**Searching films that contain molybdenum for a chosen density of states near the Fermi level**

Out of 9 films that contain molybdenum, one with a density of states near the Fermi level of 0.666 states/eV per atom is sought, within 0.010 states/eV per atom. Each candidate is calculated in turn with PBEsol in GPAW 26.7.0. The mean nearest-neighbour distance of each candidate is known from earlier calculations:

| candidate | crystal structure | film | mean nearest-neighbour distance (Å) |
|---|---|---|---|
| CrMo(010) | Cmmm | 12.8 Å | 2.5152 |
| Ta2WMo(010) | Immm | 6.9 Å | 2.7224 |
| W4Mo(0001) | R-3m | 9.1 Å | 2.5742 |
| ZrMoTe8(100) | P422 | 6.5 Å | 2.8133 |
| TiMoSi2(010) | P2_1/m | 9.9 Å | 2.4532 |
| Ta2Mo5(001) | – | 11 Å, Ta at the surface | 2.6922 |
| VWMo(001) | – | 13 Å, Mo at the surface | 2.5689 |
| Ti2AlMo(110) | Heusler | 8.9 Å | 2.6472 |
| AlW2MoSi5(100) | – | 12 Å, Al at the surface | 2.5443 |

For films that contain molybdenum, earlier results show that the density of states near the Fermi level is mostly higher where the mean nearest-neighbour distance is larger. This helps in choosing which candidate to try. First comes Ta2Mo5(001), with a density of states near the Fermi level of 0.972 states/eV per atom. Too high. The search moves to a smaller mean nearest-neighbour distance and takes TiMoSi2(010) (2.4532 Å). Its result is 0.670 states/eV per atom. The result meets the target value 0.666 states/eV per atom. This crystal is the one sought, found after two runs.